### Crystals of three elements: locating a crystal with a prescribed band gap

Among 11 crystals of three elements, the aim was to find one with a band gap of 2.9 eV within 0.1 eV. The band gap was calculated for one candidate at a time with G0W0@PBEsol in VASP. Structural relaxation had been carried out beforehand with PBE+D3(BJ), and those structures were used without change.

The search was guided by the known mean atomic mass of each candidate, given in the table below.

```
candidate,structure,mean atomic mass (u)
In2PBr,R3m,85.1
Cu2WS4,P-42m,62.7
WTeSe,P-6m2,130.1
LiAsO3,R3m,26.0
In2SeS,R3m,85.2
WMoS4,P-6m2,68.0
InTeCl,P6_3mc,92.6
Bi2Te2Se,R3m,150.4
NbSe2Br2,C2/m,82.1
Sn2SeS3,P3m1,68.8
GeSnS4,I4_1/a,53.3
```

The choice was guided by earlier results for crystals of three elements, in which a higher mean atomic mass mostly went with a smaller band gap. The initial candidate, Cu2WS4, gave a band gap of 2.2 eV. Since the value fell short of the target, the next candidate had a lower mean atomic mass. This was LiAsO3 (26.0 u), which gave 2.9 eV. With this result, the crystal that was looked for had been found.